Screening crystals that contain lithium for a specified density of states near the Fermi level

This experiment searches 10 crystals that contain lithium for a density of states near the Fermi level of 0.43 states/eV per atom, with a tolerance of 0.01 states/eV per atom. The density of states near the Fermi level of each candidate is obtained separately with LDA in Elk. Geometries were taken from a prior relaxation with PBE. Known mean atomic mass of the candidates:

| candidate | structure | mean atomic mass (u) |
|---|---|---|
| Li2LaPb | Heusler | 90.00 |
| LiCuH2 | P4/mmm | 18.13 |
| LiGa2Ni | Heusler | 51.27 |
| LiPt3 | Cu3Au type | 148.05 |
| Li2Be2TeC | P4mm | 28.59 |
| Li2InTl | F-43m | 83.27 |
| LiGa2Pd | Heusler | 63.20 |
| Li2CdPb | Heusler | 83.37 |
| LiGa2Ru | Heusler | 61.86 |
| LiGa2Pt | Heusler | 85.37 |

Earlier work on crystals that contain lithium shows that a higher mean atomic mass is mostly found together with a higher density of states near the Fermi level, and this is used to direct the search.

LiCuH2 is calculated first, giving a density of states near the Fermi level of 0.07 states/eV per atom. The result falls short of the target. The next candidate therefore has a higher mean atomic mass: Li2LaPb (90.00 u), which gives 0.43 states/eV per atom. The result matches the target of 0.43 states/eV per atom, so this crystal is the one looked for, found after two runs.